# Dependence of the strain normal to the plane of C (diamond) on biaxial strain in the (110) plane

At which biaxial strain in the (110) plane does the strain normal to the plane of C (diamond) come to 0.9 %, within 0.1 %? The question is addressed by calculations with GFN1-xTB, carried out in tblite. Calculations are available only at -3, -1.5, +1.5 and +3 %, so the question can be answered only for these settings.

At +1.5 %, the initial calculation yields −0.4 %. It is known that a crystal that is stretched in a plane usually gets thinner across it. With the current value too low, the search therefore continues at −1.5 %, where the result is 0.4 %. A linear estimate based on the last two results gives about −3.4 %. At −3 %, the nearest available setting, the value is 0.9 %. Since the target of 0.9 % is met within the tolerance, the search stops here.